### Finding a crystal with a given change in volume per atom among point defects in crystals that contain hafnium

The question here is which of 14 point defects in crystals that contain hafnium has a change in volume per atom of 1.34 %, within 0.30 %. The change in volume per atom is calculated with SCAN in VASP, one candidate at a time. Earlier calculations give the distance to the site's neighbours for every candidate, as shown in the following table.

```
candidate  crystal structure                                           defect  mean distance to neighbours (Å)
Hf2TiC2N                I4mm                       Mo-doped, cell of 30 atoms                           2.2757
Hf4C3N                  R-3m                                           25% Zr                           2.3477
HfTi2CN2                P3m1                                            25% V                           2.1284
HfNbWC3                 P3m1                                          16.7% N                           2.2862
Hf2Ti2CN3                R3m                                           25% Zr                           2.2550
HfPtSi                  Pnma                       In-doped, cell of 24 atoms                           2.7541
HfC                   I4/mmm  25% Sc, +0.5% biaxial strain in the (001) plane                           2.3247
HfFe2            cubic Laves                                           25% Mn                           2.4830
HfAlPd          half-Heusler                                           25% Ag                           2.6848
Zr3HfN4                 Cmmm                                            25% P                           2.5212
HfWO5                   Pmma                       Ta-doped, cell of 28 atoms                           1.9620
HfNbCN                   R3m                       Mo-doped, cell of 28 atoms                           2.2605
HfTiSi4                 Amm2                                           25% Ga                           2.6711
HfN                rock salt                                          12.5% S                           2.4683
```

In earlier results for point defects in crystals that contain hafnium, the change in volume per atom was mostly larger when the distance to the site's neighbours was larger. The next candidate is chosen with this in mind.

The first candidate is HfC with 25% Sc, whose change in volume per atom comes out at 0.27 %.

Too low. Moving to a larger distance to the site's neighbours, the search takes Hf4C3N with 25% Zr, at 2.3477 Å, which returns 1.56 %.

The search therefore ends with this crystal.